This section determines the thickness of a film with (11-20) faces that brings the surface energy of SnPbSe2 (R-3m) to 0.230 J/m², to within 0.005 J/m², using PBE as implemented in the unnamed code. Calculations are available only at the settings 4.3, 8.7, 13 and 17.3 Å.

The initial run is made at 17.3 Å and gives 0.243 J/m². First run: extreme setting, value too high. Only the settings on one side remain, so 13 Å comes next. Result: 0.229 J/m². This meets the target of 0.230 J/m² within the tolerance, and the search concludes after two runs.